Biaxial strain in the (001) plane as a means to set the strain normal to the plane of AlP (zinc blende)

This section finds the biaxial strain in the (001) plane at which AlP (zinc blende) has a strain normal to the plane of 0.848 %, within 0.200 %. The runs use PBE in GPAW 26.7.0. Values can be obtained at -1.6, -0.8, +0.8 and +1.6 %, but not in between.

The search starts at +1.6 %. This gives -1.592 %. The result so far is too low. Since a crystal that is stretched in a plane usually gets thinner across it, the next setting is +0.8 %. It gives -0.789 %.

A straight line through the last two points crosses the target at about -0.83 %. The run at -0.8 %, the nearest setting, gives 0.775 %. This lies close enough to the target of 0.848 %. The search stops after three runs.